### Tuning the lattice parameter c of TiAlRu2 (P4/mmm) by share of Ru replaced by Ag

At which share of Ru replaced by Ag does TiAlRu2 (P4/mmm) reach a lattice parameter c of 6.036 Å, within 0.005 Å? We determine this by MACE-MPA-0 calculations with MACE. Each run must use one of the settings 0, 6.25, 12.5 and 25 %. Other settings are not available.

We begin with 25 %, which yields 6.138 Å. Because the opening run was made at an extreme setting and already gave a value that is too high, the search can only move in one direction. We continue with 6.25 %, which yields 6.056 Å.

The last two runs, joined by a straight line, point to roughly 1.7 %. At 0 %, the nearest setting available, the result is 6.035 Å. With this, the target of 6.036 Å is met within the tolerance, and the search stops.